The question here is at which strain along [100] under uniaxial stress the band gap of ScTaO4 (I-4m2) reaches 3.16 eV, within 0.01 eV. I answered it with r2SCAN calculations in GPAW 26.7.0. I should say that runs are possible at -3, -1.5, 0, +1.5 and +3 % and at nothing in between.

The first run, at 0 %, gave 3.22 eV. That is too high, and from one run alone it isn't clear which way to go, so the second run was at -3 %. It gave 3.35 eV. A linear estimate from the last two runs gives about +1.4 %. The next run was therefore at +1.5 %, the nearest available setting, with a result of 3.17 eV. That meets the target within the tolerance, so there was no need to go further. In all, the search used three runs.